The task is to find, among 10 crystals of space group Fm-3m, a crystal whose density lies within 0.3 g/cm³ of 6.8 g/cm³. Candidates are calculated one after the other with PBEsol in VASP 6.6.1. The following table lists the candidates and their mean atomic masses, which are already known.

| candidate | mean atomic mass (u) |
|---|---|
| TiPd7 | 99.10 |
| In3Sn | 115.79 |
| BaSrZr2O6 | 50.34 |
| Ba2ZnTeO6 | 56.36 |
| MnCo6Pt | 75.45 |
| Li2MgZnH6 | 10.96 |
| Ca2AlBiO6 | 41.21 |
| Ba2MgTeO6 | 52.26 |
| Ca6SnO8 | 32.48 |
| LaMg3 | 52.96 |

The search is guided by earlier results for crystals of space group Fm-3m, in which those with a higher mean atomic mass mostly also have a higher density.

The first result is that of Ca6SnO8: 3.8 g/cm³. The result lies below the target. The next candidate therefore has a higher mean atomic mass: Ba2ZnTeO6, at 56.36 u, which gives 6.9 g/cm³. This matches the target of 6.8 g/cm³, so the search stops with this crystal.